Let me now determine at which shear strain between [1-100] and [0001] the band gap of SiO2 (P3_221) equals 6.347 eV to within 0.008 eV. I calculate it with EV93, running VASP. For the structures I relied on a prior relaxation with HSE06, a separate method from the one behind these numbers. Runs are possible at 0, +2.25, +4.5 and +6.75 %, and at no other settings.

I begin at +6.75 %, which gives 6.281 eV. Since the first run sat at the edge of the range and fell short, I can only move in one direction. I take +4.5 % and obtain 6.348 eV. This is near enough to 6.347 eV, and the search is finished. Interpolated between the runs, the setting for exactly 6.347 eV comes to about +4.53 %.